The question here is at which biaxial strain in the (001) plane the volume per atom of Br2Cl3F3 (Cm) comes to 22.9 Å³, to within 0.1 Å³. Calculations with PET-MAD-S 1.6+D3(BJ) in UPET 0.3.1 are used to find it. Keep in mind that runs are possible at 0, +0.75, +1.5 and +2.25 % and at no other settings.

A first run at 0 % gives a value of 22.4 Å³.

We know that stretching a crystal usually gives it more volume. With the current value too low, this points to +0.75 % as the next setting, and the run there gives 22.6 Å³.

That step helped, though not enough, so we continue to +2.25 %. The result there is 23.2 Å³.

A straight line through the last two runs reaches the target at about +1.50 %. The nearest setting available is +1.5 %, which gives 22.9 Å³.

The result is within the tolerance of the target value, so no further runs are needed. In total the search took four runs.